Dependence of the volume per atom of LiAlO2 (R-3m) on biaxial strain in the (0001) plane

The target is a volume per atom of 7.7 Å³ for LiAlO2 (R-3m), to within 0.1 Å³. The setting varied is biaxial strain in the (0001) plane, and each run uses PBEsol in Quantum ESPRESSO 7.5. Calculations are available only at the following settings: -2.4, -1.2, 0, +1.2 and +2.4 %.

A first calculation at 0 % returns 8.1 Å³. The value so far is too high. Since stretching a crystal usually gives it more volume, the next setting is -1.2 %, on the side this points to. It gives 7.9 Å³. The last two runs, joined by a straight line, point to roughly -2.4 %. -2.4 % is the closest setting available and yields 7.7 Å³. Here the result is close enough to 7.7 Å³ to fall within the tolerance, which ends the search.